Calculations with PBEsol in VASP 6.6.1 are used to find the share of N replaced by As at which BN (zinc blende) has a volume per atom of 13.42 Å³, within 0.40 Å³. The workflow accepts 0, 25, 50, 75 and 100 % as settings and no others.

The initial run is made at 0 % and gives 5.87 Å³.
Only settings on one side of the first run remain, since that run sat at the end of the range and fell below the target. Running 25 % gives 7.68 Å³.
The last step was in the right direction but short of the target. The run at 50 % yields 9.45 Å³.
Not far enough yet, so the search continues in the same direction to 100 %, which gives 13.63 Å³.
This value is close enough to the target, and the search stops here.
Exactly 13.42 Å³ would follow at about 97.5 %, by interpolation between the runs.